## Adjusting thickness of a film with (11-20) faces to reach a chosen electron affinity in HgCdTe2 (P3m1)

The electron affinity of HgCdTe2 (P3m1) should come to 3.951 eV (tolerance 0.040 eV). The thickness of a film with (11-20) faces is varied, and each setting is calculated with r2SCAN in GPAW 26.7.0. Calculations are limited to 4.6, 6.9, 9.2 and 11.5 Å.

At 6.9 Å the result is 3.768 eV.

The value is below the target. To learn the direction, 9.2 Å is tried next and gives 3.958 eV. That meets the target: 9.2 Å, with 3.958 eV, after two runs.